At which biaxial strain in the (100) plane does the density of Fe4Co3Pt (P4/mmm) come to 10.103 g/cm³, within 0.005 g/cm³? PET-OMat-S calculations in UPET were used to find out. Runs were restricted to -2, -1, 0, +1 and +2 %.

The search started at -2 %, which gave 10.171 g/cm³.

Because stretching a crystal usually lowers its density, and because the value so far was too high, the search continued with 0 %. This run gave 10.130 g/cm³.

A straight line through the last two runs reached the target at about +1.3 %. The nearest available setting was +1 %, which gave 10.102 g/cm³.

The tolerance was met, and the search ended here.